WMoSe4 (single layer): biaxial strain in its plane needed for a given minimum direct gap

Looking for the biaxial strain in its plane that gives WMoSe4 (single layer) a minimum direct gap of 1.454 eV (within 0.010 eV). Using WC in FLEUR. Structures were relaxed beforehand with a different method, r2SCAN. We can compute at 0, +1, +2 and +3 % and at no other settings.

Run 1, at +3 %, gives 1.189 eV. The first run used the setting at one end of the range. Its value was too low. Only settings on one side are left, so +2 % is next. It gives 1.274 eV.

By a straight line through the last two points, the target lies at about -0.1 %. The run at 0 %, the closest setting available, gives 1.456 eV. The result is within the tolerance. The search is finished after three runs.